Picking from crystals that contain silicon a crystal with the right mean nearest-neighbour distance

Among 11 crystals that contain silicon, the aim was to find one whose mean nearest-neighbour distance is 1.806 Å, give or take 0.020 Å. Each candidate was calculated in turn with SevenNet-0, using SevenNet.

Here are the candidates with their mean atomic mass, which we already know:

```
candidate   structure  mean atomic mass (u)
Si7GeC8           R3m                    23
Zn4SiGeO8         I-4                    35
Si2GePbO8        C2/m                    39
Co2Ni2SiGe       P3m1                    56
Si7Sn           P-4m2                    39
ZrSiO4         C222_1                    31
Zr2SiGeO8       I-4m2                    34
Co3RuSiGe          Pm                    63
SnSiO4           Cmmm                    35
Si3GeO8          C2/m                    24
Co2SiGe        P2_1/m                    55
```

Among crystals that contain silicon, a higher mean atomic mass usually goes with a larger mean nearest-neighbour distance, at least in earlier results. That steered which candidates I picked.

For Co3RuSiGe, the first candidate, the mean nearest-neighbour distance came out as 2.365 Å. Too high, so I moved to a crystal with a lower mean atomic mass, namely Zn4SiGeO8 (35 u), which gave 1.793 Å. This crystal fits the target, so no further candidates needed checking.